# Crystals of two elements: selection by effective hole mass

For 13 crystals of two elements, the question is which one reaches an effective hole mass of 0.296 mₑ within 0.040 mₑ. One candidate after another is calculated with GLLB-SC, using GPAW. For the relaxation of the structures, which was done first, PBE was used. Earlier calculations give the minimum direct gap of each candidate, as listed below.

| candidate | minimum direct gap (eV) |
|---|---|
| AgBr (rock salt) | 3.24 |
| LiC (Immm) | 5.97 |
| Si3Ge2 (Cm) | 1.23 |
| SiGe (C2/m) | 1.08 |
| GaN (wurtzite) | 2.90 |
| GaP (wurtzite) | 2.14 |
| AlN (wurtzite) | 6.25 |
| NaS (P-62m) | 2.92 |
| BN (wurtzite) | 10.81 |
| AlP (zinc blende) | 4.61 |
| Si4Sn (Cm) | 0.84 |
| AlSb (wurtzite) | 1.84 |
| PbCl2 (rutile) | 5.34 |

Among crystals of two elements, a larger minimum direct gap has mostly gone with a larger effective hole mass in earlier results. The choice of candidate follows this.

For the first candidate, AgBr, the effective hole mass comes out as 0.606 mₑ. A smaller minimum direct gap is needed after this high result, and AlSb, at 1.84 eV, is calculated next, giving 0.254 mₑ. A linear estimate puts the target at a minimum direct gap of about 2.01 eV. Of the remaining crystals, GaP is nearest, at 2.14 eV, and it yields 0.283 mₑ. This crystal is therefore the one sought, and the search ends.